### Screening crystals that contain hafnium by formation energy

I looked for one of 12 crystals that contain hafnium with a formation energy of -0.6176 eV/atom within 0.1000 eV/atom, calculating the candidates one by one with LDA in GPAW. The table below gives the volume per atom for each candidate, taken from earlier calculations.

| candidate | structure | volume per atom (Å³) |
|---|---|---|
| ZrHfCN | P3m1 | 11.780 |
| Hf4TiSi2SnO16 | P-4m2 | 11.377 |
| Hf2TaWO8 | Cmmm | 11.679 |
| Hf3NbSe8 | C2/m | 22.727 |
| HfTiSi2 | Pmmm | 15.228 |
| HfAg3C | Pm-3m | 15.322 |
| HfSiO4 | I4_1md | 9.975 |
| HfNbN2 | P4/mmm | 10.684 |
| Hf2Ge2SeS | P4mm | 17.218 |
| HfC | zinc blende | 15.272 |
| Hf3Ag3Sn2 | P4mm | 18.860 |
| HfTiSi4 | C2/m | 14.686 |

I chose candidates with one trend in mind: in earlier results for crystals that contain hafnium, those with a larger volume per atom tend to have a higher formation energy. ZrHfCN was calculated first and gave a formation energy of -1.4435 eV/atom. Being below the target, this pointed towards a larger volume per atom, so I took HfTiSi4 next, with a volume per atom of 14.686 Å³, and got -0.6494 eV/atom. This crystal fits the target, so no further candidates needed checking.